Calculations with r2SCAN in VASP were run one candidate at a time to find which of 13 crystals of space group P4/mmm gives a density of 4.245 g/cm³ within 0.200 g/cm³.

The mean atomic mass of each candidate was already known and is listed below.

| candidate | mean atomic mass (u) |
|---|---|
| Al2NiCu | 44 |
| Sc5AlN6 | 28 |
| GePb3S4 | 103 |
| K2SnPbCl6 | 62 |
| LaTiTeO2 | 69 |
| Ti2SnPb3O9 | 65 |
| KHf2BiSe6 | 108 |
| MgHf2IN3 | 79 |
| In4CoPd | 104 |
| K2NiCl4 | 40 |
| Sr2MgTeO6 | 42 |
| K2SnPbF6 | 52 |
| TiNbSi2 | 49 |

The candidates were ordered using a trend found in earlier results for crystals of space group P4/mmm: those with a higher mean atomic mass mostly had a higher density.

1. The search started with GePb3S4, which gave 6.826 g/cm³.
2. Too high. The next candidate, LaTiTeO2, had a lower mean atomic mass (69 u) and gave 6.152 g/cm³.
3. To bring the value down, a lower mean atomic mass was needed. Al2NiCu, at 44 u, was calculated and returned 5.966 g/cm³.
4. With the result too high, the search moved to a lower mean atomic mass: Sc5AlN6 (28 u), which gave 4.216 g/cm³.

This crystal satisfied the criterion, and the search was closed.